Which strain along [11-20] under uniaxial stress gives ZnS (R3m) the wanted minimum direct gap

At which strain along [11-20] under uniaxial stress does ZnS (R3m) have a minimum direct gap of 3.39 eV, within 0.01 eV? The calculations below, done with HSE06 in the unnamed code, answer this. Structure relaxation was done earlier, with r2SCAN. Settings other than 0, +1.2, +2.4 and +3.6 % cannot be run.

Run one, at +2.4 %: 3.34 eV.
That is too low, and one run does not show which way to go, so the second run is at +3.6 %. It gives 3.30 eV.
The last two runs give a linear estimate of about +0.9 %. The next run is at +1.2 %, the nearest setting, and gives 3.39 eV.
This meets the target of 3.39 eV within the tolerance, and the search stops after three runs.